Which of 8 crystals that contain tin reaches a refractive index of 1.94, within 0.02? Candidates are calculated one after another with r2SCAN+D3(BJ)-ATM in the unnamed code. Structural relaxation was done separately, with r2SCAN, before these runs.

The band gap of each candidate is known from earlier calculations and is listed below.

```json
[
  {"candidate": "TiSiGeSnO8", "structure": "P1", "band gap (eV)": 4.0},
  {"candidate": "HfSn3O8", "structure": "C222", "band gap (eV)": 3.2},
  {"candidate": "Si3Ge2SnN8", "structure": "Pm", "band gap (eV)": 3.1},
  {"candidate": "SnO2", "structure": "Pbcn", "band gap (eV)": 2.1},
  {"candidate": "Mg2SiSnN4", "structure": "P2_1", "band gap (eV)": 2.8},
  {"candidate": "Mg2GeSnO6", "structure": "C2/m", "band gap (eV)": 3.2},
  {"candidate": "Si2GeSnO8", "structure": "P1", "band gap (eV)": 3.9},
  {"candidate": "Ge5SnN8", "structure": "Pm", "band gap (eV)": 2.1}
]
```

Earlier results for crystals that contain tin show that those with a larger band gap mostly have a lower refractive index. This guides the choice of the next candidate. Starting with Mg2SiSnN4, the calculated refractive index is 2.19. HfSn3O8 follows, chosen for its larger band gap of 3.2 eV. Result: 1.94. HfSn3O8 yields 1.94 and satisfies the target of 1.94.